The question is this. Which of 13 crystals that contain aluminium has an electron mean free path at 300 K of 9.2 nm, within 0.8 nm? The electron mean free path at 300 K is calculated for one candidate at a time, with PBEsol in the unnamed code. We begin with known results. Earlier calculations provide the Fermi velocity of each candidate, as listed below.

\begin{tabular}{lrr}
\hline
candidate & structure & mean Fermi velocity (×10⁵ m/s) \\
\hline
HfAl3 & I4/mmm & 6.4 \\
Nb2AlN & R-3m & 2.6 \\
Al2PN & R-3m & 8.2 \\
AlPt & R-3m & 9.8 \\
AlInP2 & R-3m & 5.8 \\
Al2NiCu & Heusler & 10.2 \\
TaAlC2 & R-3m & 7.6 \\
Al2CuRh & Heusler & 8.5 \\
AlAg & P-3m1 & 8.6 \\
Ti2AlW & P4/mmm & 3.9 \\
Al2RhRu & Heusler & 7.9 \\
TaAl2Cu & P4/mmm & 6.5 \\
Zr2TiAl & P4/mmm & 3.4 \\
\hline
\end{tabular}

We draw on earlier results for crystals that contain aluminium. In these, a higher Fermi velocity usually comes with a longer electron mean free path at 300 K. The search is guided accordingly.

1. First, Zr2TiAl is calculated. Its electron mean free path at 300 K is 2.0 nm.
2. The result lies below the target. We therefore turn to a crystal with a higher Fermi velocity: AlInP2, at 5.8 ×10⁵ m/s. Its value is 2.8 nm.
3. Too low. We move to a higher Fermi velocity and select TaAlC2, with 7.6 ×10⁵ m/s. There the value is 9.7 nm.

This is the crystal we were looking for.